## Screening crystals that contain fluorine for a target band gap on the k-point mesh

This search covers 11 crystals that contain fluorine. The target is a band gap on the k-point mesh of 1.97 eV, with a tolerance of 0.10 eV, and I calculate the candidates singly with PBE+U in VASP 6.6.1. Zero stands for any gap under 0.1 eV.

For each candidate, the formation energy from earlier calculations is listed below.

```json
[
  {"candidate": "SrMnFeF7 (C2)", "formation energy (eV/atom)": -3.201},
  {"candidate": "BaAlCoF7 (C2/c)", "formation energy (eV/atom)": -3.512},
  {"candidate": "RbHfFeF7 (Cmcm)", "formation energy (eV/atom)": -3.540},
  {"candidate": "Rb3Mn2F9 (P6_3/mmc)", "formation energy (eV/atom)": -2.876},
  {"candidate": "Co5AgF12 (Cmmm)", "formation energy (eV/atom)": -2.201},
  {"candidate": "LiCoPbF6 (P321)", "formation energy (eV/atom)": -2.623},
  {"candidate": "Rb2MnCrF10 (Pmc2_1)", "formation energy (eV/atom)": -2.835},
  {"candidate": "MnAg3F6 (R-3)", "formation energy (eV/atom)": -1.826},
  {"candidate": "Cs4CdFe3F12 (R-3m)", "formation energy (eV/atom)": -2.761},
  {"candidate": "Na2VFeF7 (Ima2)", "formation energy (eV/atom)": -2.999},
  {"candidate": "RbZnCrF6 (Imma)", "formation energy (eV/atom)": -2.954}
]
```

For crystals that contain fluorine, the band gap on the k-point mesh is mostly smaller where the formation energy is higher, according to earlier results. This guided my choice. The first candidate is SrMnFeF7, with a band gap on the k-point mesh of 2.15 eV. Since the result is too high, I moved to Na2VFeF7, whose formation energy is higher at -2.999 eV/atom. The result is 1.94 eV. This crystal is the one that matches the target of 1.97 eV, so the search is complete.